Which of 11 crystals that contain cobalt has a maximum atomic spin moment of 1.70 μB, within 0.10 μB? The maximum atomic spin moment is calculated with PBE in VASP for one candidate at a time.

Earlier calculations give the volume per atom of each candidate, listed in the following table.

```
candidate             volume per atom (Å³)
In3Tl4Co3 (Im-3m)                     22.1
CsRbCoAs2 (Cmcm)                      32.4
ScGa4Co8Ni3 (R-3m)                    11.9
FeCo2Ni2Ru (Pc)                       11.6
MnFe2Co (C2/m)                        11.4
Ca2CoPd2As4 (I4/mmm)                  19.1
HfZn5GaCo6 (P-6m2)                    13.4
Ca2Co2Rh3B4 (Fmmm)                    12.8
La2TiCrCo15 (R3m)                     13.3
Rb2CoAs2 (Cmcm)                       30.3
Ca2Co10Bi3 (R3m)                      15.8
```

For crystals that contain cobalt, earlier results indicate that the volume per atom and the maximum atomic spin moment mostly move in opposite directions: a larger volume per atom tends to accompany a smaller value of maximum atomic spin moment. The choice of candidates follows this.

The calculation for In3Tl4Co3, taken first, yields 1.14 μB.

This result is too low, so the next candidate has a smaller volume per atom: Ca2Co10Bi3, with 15.8 Å³. It gives 1.72 μB.

The crystal therefore meets the requirement, and no further candidate is examined.